At which biaxial strain in the (001) plane does the density of Ni2Cu3Ag (Pm) reach 9.81 g/cm³, within 0.02 g/cm³? Calculations with PBEsol in VASP answer the question. Calculations are available only at -1.2, 0, +1.2 and +2.4 %.

The search begins at 0 %, which gives 9.67 g/cm³. So far the value is too low. It is known that stretching a crystal usually lowers its density, and this points to -1.2 % as the next setting. The calculation there gives 9.82 g/cm³. That is close enough to the target of 9.81 g/cm³, and the search stops here.